At which thickness of a film with (010) faces does the mean nearest-neighbour distance of Fe2Co (Fmmm) reach 2.4311 Å, within 0.0010 Å? We answer this with calculations using PET-OMat-S in UPET. Runs are available at 4, 6, 7.9 and 9.9 Å and at no other settings.

Our starting point is 7.9 Å, which gives 2.4252 Å. Since the value is too low and one run gives no direction, we probe at 6 Å. This gives 2.4249 Å.

The last step went the wrong way, so we go to the other side, to 9.9 Å. This gives 2.4307 Å. That result is close enough to 2.4311 Å, and we can stop.